We need the strain along [111] under uniaxial stress that brings the mean nearest-neighbour distance of CdTe (zinc blende) to 2.828 Å, within 0.002 Å. Runs are made with PBE in GPAW 26.7.0. Results can be obtained only for -4.5, -3, -1.5 and 0 %.

First run, at 0 %: 2.856 Å. The last result was too high. The next step follows because stretching a crystal usually moves its atoms apart. It is -1.5 %, which gives 2.841 Å. By a straight line through the last two results, the target lies at about -2.8 %. Closest setting: -3 %. It gives 2.828 Å. The target was 2.828 Å. This result is within the tolerance, so the search stops.

The runs above are summarized in the table below, oldest first.

```
strain (%)  mean nearest-neighbour distance (Å)
0                                         2.856
-1.5                                      2.841
-3                                        2.828
```